**Which biaxial strain in the (001) plane gives TiWO4 (Cmmm) the right density**

The question here is at which biaxial strain in the (001) plane the density of TiWO4 (Cmmm) reaches 7.54 g/cm³, within 0.01 g/cm³. We'll answer it with PBEsol calculations in VASP. The runs are limited to -1.5, -0.75, 0, +0.75 and +1.5 %, with nothing in between.

At 0 %, the result is 7.60 g/cm³. The value so far is too high, and we know that stretching a crystal usually lowers its density. That points us to +0.75 %, which gives 7.54 g/cm³. This result meets the target within the tolerance, and with two runs made, we're finished.